Target: a volume per atom of 12.95 Å³ for Fe9CoPt2 (C2/m), within 0.03 Å³. Calculations with SevenNet-l3i5 in SevenNet search over biaxial strain in the (001) plane. Runs can be made at 0, +1.5, +3 and +4.5 % and at no other settings.

The first run, at +4.5 %, gives 13.24 Å³. The current value is too high. As stretching a crystal usually gives it more volume, the search steps to +3 % and obtains 13.05 Å³. The last step went the right way but not far enough. At 0 %, further on, the result is 12.70 Å³. The last two runs, joined by a straight line, point to about +2.1 %. +1.5 % is the closest available and gives 12.88 Å³. Between the neighbouring settings +1.5 % and +3 % the result passes 12.95 Å³, yet neither result is within tolerance. Closest: +1.5 %, with 12.88 Å³. Interpolating linearly gives about +2.1 %.